The question here is at which pressure the volume per atom of Ni3PdGe4 (Pm) comes to 13.94 Å³, to within 0.09 Å³. Calculations with PBE in SIESTA are used to find it. The settings open to us are limited to 0, 5, 10 and 15 GPa, so only these can be considered.

We begin at 0 GPa, which gives 14.65 Å³. The result is too high. Physics helps with the next choice here: pressure lowers the volume per atom. Following this, we move to 5 GPa, which gives 14.13 Å³. That step helped, though not enough, so we continue to 10 GPa. The result there is 13.70 Å³. Between 5 GPa and 10 GPa there is no further setting to try, and the target of 13.94 Å³ sits between their results without either one being close enough. We therefore report 5 GPa, whose result of 14.13 Å³ is the closer one. If the value changed linearly between the two, the target would be reached at about 7.2 GPa.

The following table gathers every run discussed so far, listed in the order in which they were performed.

| pressure (GPa) | volume per atom (Å³) |
|---|---|
| 0 | 14.65 |
| 5 | 14.13 |
| 10 | 13.70 |